Matching a wanted elastic constant C33 among crystals that contain zinc

Goal: find which of 14 crystals that contain zinc has an elastic constant C33 of 221.83 GPa, within 8.00 GPa. Candidates are calculated one at a time with SevenNet-l3i5+D3(BJ) in SevenNet. Earlier calculations give the following formation energy for the candidates:

```
candidate           formation energy (eV/atom)
Zn2AlAgS4 (I-42m)                        -0.84
Zn3AlGaO6 (R3m)                          -1.90
Zn2SiSnO6 (R3)                           -1.87
Zn5TeSe2S2 (I-4m2)                       -0.68
ZnHgS2 (P3m1)                            -0.50
HfZn2GeO6 (R3)                           -2.13
ZnO (P4_2/mnm)                           -1.41
HfZn2SiO6 (R3)                           -2.41
SrZn3O4 (R-3m)                           -1.63
MgZn2Cd3Te6 (P3m1)                       -0.43
ZnSnSe2 (R3m)                            -0.38
Zn4CdTe5 (R3m)                           -0.39
Zn2AlAgO4 (I-42m)                        -1.63
MgZn3HgS5 (R3m)                          -0.84
```

Earlier results show that for crystals that contain zinc the formation energy and the elastic constant C33 mostly move in opposite directions: a higher formation energy, a lower elastic constant C33. The choice follows this rule.

1. Run 1, Zn4CdTe5: 84.81 GPa.
2. The result is below the target, so the next candidate has a lower formation energy. ZnO, at -1.41 eV/atom, gives 216.32 GPa.

The target of 221.83 GPa is met, and the search ends with this crystal.